At which pressure does the minimum direct gap of MgCdSn2O6 (R3) reach 3.14 eV, within 0.03 eV? I answer this with HSEsol calculations in VASP 6.6.1. For the structures themselves I relied on a prior relaxation with PBE. Keep in mind that the calculations cover just 0, 4, 8 and 16 GPa. Values in between were not computed.

The first calculation is at 4 GPa. It gives 3.29 eV. The value is above the target. With a single run I cannot tell the direction, so I try 16 GPa next and get 3.67 eV.

I fit a straight line to the last two runs and read off about -0.7 GPa. The run at 0 GPa, the nearest available setting, gives 3.14 eV. That is within the tolerance, which ends the search.

I summarize the runs described so far in this table, keeping the order in which they were done.

| pressure (GPa) | minimum direct gap (eV) |
|---|---|
| 4 | 3.29 |
| 16 | 3.67 |
| 0 | 3.14 |